We look for the crystal among 12 films with (11-20) faces whose electron affinity is 4.224 eV, within 0.060 eV, and calculate the electron affinity of one candidate at a time with PBEsol in Quantum ESPRESSO.

The table below collects the band gap of every candidate, taken from earlier calculations.

| candidate | crystal structure | film | band gap (eV) |
|---|---|---|---|
| AlInCu2O4(11-20) | R-3m | 4.6 Å | 0.399 |
| InBSbP(11-20) | P3m1 | 3.9 Å | 0.873 |
| BiSb(11-20) | R3m | 6.7 Å | 0.175 |
| CdHgS2(11-20) | P3m1 | 4.2 Å | 1.845 |
| AlGaIn3P5(11-20) | R3m | 6.1 Å | 0.549 |
| ZnCdSe2(11-20) | R3m | 10.3 Å | 1.424 |
| Al2Ga3SbAs4(11-20) | R3m | 8.2 Å | 0.846 |
| In2SbAs(11-20) | P3m1 | 4.4 Å | 1.505 |
| GaBN2(11-20) | P3m1 | 5.7 Å | 1.963 |
| CdHgTeS(11-20) | – | 9 Å, S at the surface | 0.544 |
| K4TeSe(11-20) | R-3m | 5.6 Å | 1.907 |
| Cd3TeSe2(11-20) | P3m1 | 4.4 Å | 1.889 |

The choice follows a trend from earlier results for films with (11-20) faces: those with a larger band gap mostly have a smaller electron affinity.

A calculation for In2SbAs(11-20), the first candidate, yields 3.637 eV. Too low, so we pick a crystal with a smaller band gap. The choice is InBSbP(11-20), at 0.873 eV, which gives 4.313 eV. That is too high, so the next candidate has a larger band gap: ZnCdSe2(11-20), at 1.424 eV. It gives 4.227 eV. With this result, the search has found the crystal it looks for.